**Pressure required for a target change in volume per atom of B2PN (P-6m2)**

Target: a change in volume per atom of -11.5 % for B2PN (P-6m2), within 0.4 %, set by pressure. Runs use PBE+D3(BJ) in ABINIT. Calculations are available only at 1.5, 3, 4.5 and 6 GPa.

The search begins at 1.5 GPa, giving -4.4 %. Since the first run, at an extreme setting, came out too high, only the settings on one side remain. Setting 3 GPa follows and gives -7.4 %. The last two runs, joined by a straight line, reach the target at about 5.0 GPa. The run at 4.5 GPa, the nearest setting, yields -9.8 %. By a straight line through the last two results, the target lies at about 5.6 GPa. Run at the nearest setting, 6 GPa: -11.8 %. This meets the target within the tolerance, and no further runs are needed.